### Reaching a target minimum direct gap in NbIBrO (single layer) by varying the biaxial strain in its plane

The question: at which biaxial strain in its plane does the minimum direct gap of NbIBrO (single layer) reach 1.155 eV, within 0.010 eV? Calculations with SCAN in VASP 6.6.1 answer it. These calculations use structures that were relaxed with PBE. Runs are available only at -1.5, 0, +1.5 and +3 %.

We begin at +3 %. The result is 1.436 eV. The search starts at the edge of the range of settings. That first value is already too high. So every remaining candidate lies on one side. Next comes 0 %. The result is 1.253 eV. A linear estimate from the last two runs points to about -1.6 %. The closest setting we can use is -1.5 %. The result there is 1.158 eV. The target was 1.155 eV. This result lies within the tolerance, so we stop after three runs.